Here we go through 12 crystals that contain titanium, calculating the density of states near the Fermi level of one at a time with PBE in Quantum ESPRESSO, until one reaches 1.40 states/eV per atom within 0.01 states/eV per atom. The table below lists the volume per atom of each candidate, taken from earlier calculations.

```
candidate,volume per atom (Å³)
Ti2NbN3 (I4/mmm),10.03
TiNbRu2 (Pmma),15.28
Ti2Mo2CN (Pm),12.33
Sr2TiIrO6 (I4/m),12.35
TiB2 (P6/mmm),8.55
TiTaSiGe (Cm),16.06
TiAg (WC type),17.30
TiCrC2 (P4/mmm),9.42
TiMoCN (R3m),10.06
TiPbN2 (P-6m2),15.47
TiAl3 (I4/mmm),15.91
TiRu2W (P4/mmm),14.77
```

The choice is guided by a trend seen in earlier results for crystals that contain titanium: a larger volume per atom mostly means a higher density of states near the Fermi level.

The search begins with TiPbN2. Its calculated density of states near the Fermi level is 0.72 states/eV per atom. This is too low, so we go to a crystal with a larger volume per atom: TiAg, whose volume per atom is 17.30 Å³. It gives 1.40 states/eV per atom. This crystal is the one we were looking for.